## Searching crystals of two elements for a target effective electron mass

We are looking among 12 crystals of two elements for one with an effective electron mass of 0.448 mₑ, give or take 0.030 mₑ. Candidates are calculated one by one with PBE in CP2K.

For each candidate, the minimum direct gap from earlier calculations is listed below.

```
candidate,structure,minimum direct gap (eV)
AlSb,wurtzite,0.94
Hf3N4,I-43d,1.97
BaSe,rock salt,2.17
LiBr,rock salt,4.81
TiO2,P6_222,3.39
CuBr,zinc blende,0.37
BP,zinc blende,3.42
Si11Ge5,Pm,0.59
La2O3,P-3m1,3.96
PtP2,Pa-3,1.55
TiO2,fluorite,1.79
AlAs,wurtzite,1.68
```

Within crystals of two elements, the effective electron mass is mostly larger when the minimum direct gap is larger, based on earlier results. We lean on that here. First up is AlAs, with an effective electron mass of 0.186 mₑ. Since the value is too low, we try BaSe, which has a larger minimum direct gap of 2.17 eV. Result: 0.408 mₑ. The result is below target, so a larger minimum direct gap is called for. TiO2 (P6_222) has 3.39 eV and comes out at 1.179 mₑ. That wraps up the search. Going by the results so far and the rule we used to guide it, the crystal we want should have a minimum direct gap between 2.17 eV and 3.39 eV, but none of the untried candidates falls in that range. The closest result was BaSe's, at 0.408 mₑ.